**Selecting among films that contain germanium by minimum direct gap**

Among 15 films that contain germanium, we searched for one with a minimum direct gap of 0.672 eV, within 0.100 eV, calculating the minimum direct gap with PBEsol in the unnamed plane-wave code for one candidate at a time.

Prior calculations supplied the mean nearest-neighbour distance for the candidates, which is tabulated as follows.

```
candidate           crystal structure                    film  mean nearest-neighbour distance (Å)
Hg5Si2Ge3S5(11-20)                  –  9 Å, Si at the surface                                2.429
CuGeAsSe(11-20)                   R3m                   7.9 Å                                2.368
GeSnSb2Te5(010)                    Cm                  12.2 Å                                2.840
Ge3SnTe2Se2(010)                   Cm                   6.2 Å                                2.596
Ag2HgGeSe4(100)                 I-42m                   8.8 Å                                2.442
Ge4Sn2Te3Se3(010)                  Cm                  12.5 Å                                2.689
Ti2GeSnO8(010)                   Immm                   9.8 Å                                1.898
ZnGeO3(11-20)                     R-3                   5.0 Å                                1.856
Si3GeSn2C4(11-20)                 R3m                   3.4 Å                                1.926
SiGe2Pb(11-20)                   P3m1                   8.3 Å                                2.469
MgGeN2(100)                    Pna2_1                   5.5 Å                                1.827
ZrGeO4(100)                      C2/m                  16.9 Å                                1.854
In2GeTe(110)                    I-42d                   9.0 Å                                2.684
SiGeO4(110)                    C222_1                  10.0 Å                                1.661
GeO2(0001)                     P3_221                  11.4 Å                                1.744
```

Earlier results for films that contain germanium showed that those with a larger mean nearest-neighbour distance mostly had a smaller minimum direct gap. This trend guided the choice of candidates. First, 0.907 eV was obtained for Hg5Si2Ge3S5(11-20). The result exceeded the target, so a candidate with a larger mean nearest-neighbour distance was calculated next. For SiGe2Pb(11-20), with 2.469 Å, the result was 0.557 eV. To raise the result, we selected Ag2HgGeSe4(100), whose mean nearest-neighbour distance of 2.442 Å was smaller, and obtained 0.600 eV. This crystal was accordingly the one sought, and no further candidates were examined after three runs.